# Finding a crystal with a chosen electron affinity among films that contain arsenic

The question in this section is which of 14 films that contain arsenic has an electron affinity of 4.478 eV, to within 0.040 eV. The electron affinity was calculated one candidate at a time with HSE06+D3(BJ) in VASP 6.6.1. All structures had first been relaxed with r2SCAN, and these relaxed structures were then used for the calculations.

The band gap of each candidate is already known from earlier calculations and is listed in the table below.

| candidate | crystal structure | film | band gap (eV) |
|---|---|---|---|
| GaIn2Sb2As(010) | Imm2 | 19.9 Å | 0.51 |
| In3AsPN(010) | Cm | 8.1 Å | 1.57 |
| Al2InSb2As(010) | Cm | 8.7 Å | 1.56 |
| Ga3Sb2As(010) | Imm2 | 19.0 Å | 0.98 |
| Ga4Sb3As(010) | Cm | 4.3 Å | 1.69 |
| BaAgAs(11-20) | P6_3/mmc | 9.1 Å | 0.97 |
| CdSnAs2(110) | I-42d | 6.5 Å | 0.88 |
| Ga2InSbAs2(11-20) | P3m1 | 4.3 Å | 2.07 |
| InAs(110) | zinc blende | 6.4 Å | 1.09 |
| CdGeAs2(110) | I-42d | 6.3 Å | 1.05 |
| BeSnAs2(110) | I-42d | 15.8 Å | 0.96 |
| GaIn2SbAs2(010) | Imm2 | 12.9 Å | 1.15 |
| AlIn2SbAs2(100) | Imm2 | 6.5 Å | 0.90 |
| In3Sb2As(100) | I-4m2 | 9.0 Å | 1.21 |

In earlier results for films that contain arsenic, the band gap and the electron affinity mostly move in opposite directions, with a larger band gap going with a smaller electron affinity, and this guided the choice. The calculation for AlIn2SbAs2(100), the first candidate, gives 4.374 eV. The value is below the target, so the next candidate has a smaller band gap. This is CdSnAs2(110) (0.88 eV), which gives 4.492 eV. The result is within the tolerance of the target, which means this is the crystal being looked for. The search took two runs.